Tuning the volume per atom of Ba2FePbO6 (Fm-3m) by pressure

At which pressure does the volume per atom of Ba2FePbO6 (Fm-3m) come to 12.73 Å³, within 0.05 Å³? We answer this with calculations using PBEsol in Quantum ESPRESSO. We restrict the calculations to the settings 0, 3, 6, 9 and 12 GPa, since the setup admits no others.

We begin with a run at 0 GPa. It gives 13.74 Å³. The current value is too high. Since pressure lowers the volume per atom, the search moves to 6 GPa, which gives 13.19 Å³. Drawing a straight line through the last two results, we expect the target at about 11.0 GPa. The run at 12 GPa, the nearest setting, yields 12.74 Å³. This lies within the tolerance, and the search ends after three runs.